At which pressure does the mean nearest-neighbour distance of LaY (WC type) reach 3.470 Å, within 0.009 Å? We answer this with LDA calculations in GPAW 26.7.0. The available runs cover 0, 2, 4 and 8 GPa and no other settings.

At 0 GPa, the first calculation yields 3.520 Å.

Because pressure usually brings the atoms closer together, a result that is too high points to 4 GPa as the next setting. That run gives 3.422 Å.

A linear estimate from the last two runs puts the target near 2.0 GPa. We run at 2 GPa, the closest available setting, and obtain 3.467 Å.

With the result inside the tolerance around the target of 3.470 Å, the search finishes after three runs.